For AlN (wurtzite), we look for the share of Al replaced by In that gives a density of 3.318 g/cm³, accepting a deviation of 0.200 g/cm³. The runs are done with MACE 0.3.16 at the MACE-MPA-0 level. The runs can only be carried out at the following settings: 0, 25, 50, 75 and 100 %.

Run 1 is made at 25 %. Result: 4.402 g/cm³. This is too high, and one point alone does not tell us which way to move. The second run, at 0 %, gives 3.187 g/cm³. This lies within the tolerance around the target of 3.318 g/cm³, so the search ends after two runs.